**Target surface energy for ZnS (zinc blende) and the thickness of a film with (110) faces that gets there**

The question is at what thickness of a film with (110) faces the surface energy of ZnS (zinc blende) reaches 0.408 J/m², to within 0.003 J/m². It is answered by calculations with PBE in Quantum ESPRESSO 7.5. Runs can only be done at 3.9, 7.7, 11.6 and 15.4 Å. Nothing in between is available.

We begin at 11.6 Å, which gives 0.415 J/m². The value is above the target. With only one point the direction is unknown, so we try 3.9 Å, which gives 0.315 J/m². Since the results at 3.9 Å and 11.6 Å bracket the target, we try 7.7 Å, which lies between them, and get 0.408 J/m². Inside the tolerance, so no further runs are needed. Three runs in all.